## Finding a target Fermi velocity among crystals of space group I4/mmm

We search among 12 crystals of space group I4/mmm for one with a Fermi velocity of 4.720 ×10⁵ m/s. A difference of 0.200 ×10⁵ m/s is allowed. Each candidate is calculated in turn with PBE+SOC in FLEUR. We did not relax the structures again. They had been relaxed with PBEsol before.

The mean atomic mass is already known for every candidate. The table lists it.

| candidate | mean atomic mass (u) |
|---|---|
| LiTi2 | 34 |
| Hf2Pd | 154 |
| TaPd3 | 125 |
| AlCd2 | 84 |
| WGe2 | 110 |
| TaAl3 | 65 |
| NbRe2 | 155 |
| AlRh2 | 78 |
| NbW2 | 154 |
| VAl3 | 33 |
| Ti2In | 70 |
| Ti2Cd | 69 |

Earlier results for crystals of space group I4/mmm show a pattern. Those with a higher mean atomic mass mostly have a higher Fermi velocity. We use this to choose the next candidate. Our first choice is Ti2Cd. The calculated Fermi velocity is 2.843 ×10⁵ m/s. The value is below the target. Next comes WGe2, whose mean atomic mass is higher at 110 u. The result is 4.540 ×10⁵ m/s. This crystal meets the target of 4.720 ×10⁵ m/s. The search ends after two runs.